For MgCdC12 (P6/mmm), we search for the pressure that gives a lattice parameter a of 4.2676 Å within 0.0040 Å. The calculations use PBEsol in VASP. Only the settings 0, 5, 10, 15 and 20 GPa are open to calculation.

At 15 GPa, the first run yields 4.2531 Å. So far the result is too low, and pressure usually shortens the lattice parameters. The search therefore continues with 10 GPa and obtains 4.2689 Å. The value falls within the tolerance, and the search concludes here. For exactly 4.2676 Å, interpolation between the runs suggests about 10.41 GPa.